Target density for SiGeO4 (Cmmm): search over the biaxial strain in the (001) plane

The density of SiGeO4 (Cmmm) is to be brought to 5.186 g/cm³, within 0.009 g/cm³, by choice of the biaxial strain in the (001) plane. Runs at several settings are calculated with r2SCAN in VASP. Only the settings -0.8, 0, +0.8 and +1.6 % can be used for the runs.

The search is started at +0.8 %, where 5.252 g/cm³ results. Because stretching a crystal usually lowers its density, a value that is too high indicates on which side the next setting should lie. The setting +1.6 % was taken and yielded 5.192 g/cm³. The target of 5.186 g/cm³ is reached within the tolerance. No further settings were tried.